# Search among crystals that contain beryllium for a crystal with a specified band gap

From 13 crystals that contain beryllium, a crystal with a band gap of 0.973 eV, within 0.100 eV, was sought. Each candidate was calculated individually with PBEsol in Quantum ESPRESSO.

The table below gives the formation energy for each candidate, as obtained in previous calculations.

| candidate | structure | formation energy (eV/atom) |
|---|---|---|
| MgBeSe2 | R-3m | -0.75 |
| BeAlB | half-Heusler | -0.05 |
| ZnBe3Se2S2 | R3m | -0.85 |
| ZnBeS2 | I-42d | -0.96 |
| Be3Cd3SeS5 | P3m1 | -0.71 |
| Ta2Be | I4/mcm | -0.15 |
| MnBeN2 | P6_3/mmc | -0.48 |
| Be4CdSe5 | I-4m2 | -0.71 |
| Zn2BeSeS2 | P3m1 | -0.79 |
| Zn3BeSe4 | P3m1 | -0.66 |
| MgBe2PN | C2/m | -0.60 |
| RbBe2BO3F2 | R32 | -2.88 |
| ZnBe2Cd2Te5 | R3m | -0.29 |

The choice was guided by earlier results for crystals that contain beryllium, in which a higher formation energy mostly went with a smaller band gap.

Starting with MnBeN2, we obtained 0.000 eV.

The value was below the target. A crystal with a lower formation energy, ZnBe3Se2S2 at -0.85 eV/atom, was calculated next and yielded 1.601 eV.

The value was above the target. A crystal with a higher formation energy, MgBe2PN at -0.60 eV/atom, was calculated next and yielded 0.226 eV.

Fitting a straight line to the last two points gave a formation energy of roughly -0.74 eV/atom for the target. The candidate nearest to this, MgBeSe2 (-0.75 eV/atom), gave 0.921 eV.

This crystal met the requirement, and the search ended after four runs.